## Minimum direct gap of BaSrBrN (R3m) tuned by strain along [0001] under uniaxial stress

Goal: a minimum direct gap of 1.64 eV (within 0.01 eV) for BaSrBrN (R3m), to be reached by adjusting the strain along [0001] under uniaxial stress. All runs used PBE in CP2K. Before these runs, the structures had been relaxed using PBEsol. We could run the calculations at -1.2, 0, +1.2 and +2.4 %, and at no other settings.

Run 1 was made at −1.2 % and gave 1.50 eV.

The first run had used a setting at one end of the range, and its result was too low. Only settings on one side were left, so 0 % came next. It gave 1.55 eV.

A straight line through the last two runs reached the target at about +2.2 %. The nearest available setting was +2.4 %, which gave 1.64 eV.

The result lay within the tolerance, so the search stopped there.